At which strain along [0001] under uniaxial stress does the mean nearest-neighbour distance of SiC (wurtzite) reach 1.871 Å, within 0.001 Å? We answer this with Tersoff calculations in LAMMPS. The calculations can be run at -1.5, -1, -0.5 and 0 % and at no other settings.

The search begins at -0.5 %, with a result of 1.865 Å. The value so far is too low. Since stretching a crystal usually moves its atoms apart, the next setting is 0 %, which gives 1.871 Å. This is within the tolerance, so the search ends.